Which of the crystals that contain nitrogen reaches a target maximum zone-centre phonon frequency without LO shift

The target is a maximum zone-centre phonon frequency without LO shift of 1020.4 cm⁻¹, with a tolerance of 20.0 cm⁻¹. We compute candidates from 13 crystals that contain nitrogen one after the other, using PBE in VASP. The mean atomic mass is already known for every candidate. The table lists it:

<table>
<tr><th>candidate</th><th>structure</th><th>mean atomic mass (u)</th></tr>
<tr><td>ZrCdSbN</td><td>P3m1</td><td>84.85</td></tr>
<tr><td>Al2InN3</td><td>P-3m1</td><td>35.13</td></tr>
<tr><td>AlInB2N4</td><td>P3m1</td><td>27.43</td></tr>
<tr><td>BeSiN2</td><td>P-6m2</td><td>16.28</td></tr>
<tr><td>HfTi4N5</td><td>I4/m</td><td>44.00</td></tr>
<tr><td>ScGaN2</td><td>P3m1</td><td>35.67</td></tr>
<tr><td>Al2GaBN4</td><td>Pm</td><td>23.82</td></tr>
<tr><td>Sc2ZrS2N2</td><td>P-6m2</td><td>39.04</td></tr>
<tr><td>Zn2PbN2</td><td>P-3m1</td><td>73.19</td></tr>
<tr><td>In3P2N</td><td>P3m1</td><td>70.07</td></tr>
<tr><td>YSc2N3</td><td>P-3m1</td><td>36.81</td></tr>
<tr><td>Sc5GaN6</td><td>C2/m</td><td>31.55</td></tr>
<tr><td>YSc4N5</td><td>C2/m</td><td>33.88</td></tr>
</table>

Among crystals that contain nitrogen, a higher mean atomic mass has mostly gone together with a lower maximum zone-centre phonon frequency without LO shift in earlier results, and the search makes use of this. The first candidate is ScGaN2, and its maximum zone-centre phonon frequency without LO shift comes out as 601.5 cm⁻¹. Since the result is too low, we go to a lower mean atomic mass: BeSiN2, at 16.28 u, gives 1023.1 cm⁻¹. The value meets the target of 1020.4 cm⁻¹ within the tolerance, so this crystal is the one we want.